**Adjusting biaxial strain in the (0001) plane to reach a target band gap in CaCN2 (R-3m)**

Target: a band gap of 3.549 eV for CaCN2 (R-3m), within 0.008 eV. Setting varied: biaxial strain in the (0001) plane. Method: PBEsol in VASP. Only the settings -1, -0.5, 0, +0.5 and +1 % can be used here, so any value in between has to be judged from these runs.

Run 1 is at 0 % and yields 3.511 eV. Since the value is too low and one run says nothing about direction, we add a run at −1 %, which yields 3.587 eV. A linear estimate from the last two runs puts the target near −0.50 %. We run at −0.5 %, the closest available setting, and get 3.549 eV. That result is close enough to the target, and the search ends.